### Finding the pressure that gives W2TeO9 (Cmmm) the wanted density

To find the pressure that gives W2TeO9 (Cmmm) a density of 5.982 g/cm³ (within 0.020 g/cm³), I ran UPET with PET-OMAD-S at several settings. We can only run it at 0, 2.5, 5 and 10 GPa.

The starting point was 0 GPa, which gave 5.811 g/cm³. The value so far is too low. We know that pressure raises the density. So I tried 2.5 GPa next. It gives 5.902 g/cm³. From the last two runs, a linear estimate gives roughly 4.7 GPa. So I ran 5 GPa, the nearest setting. That gave 5.988 g/cm³. This lies within the tolerance of the target. The search took three runs.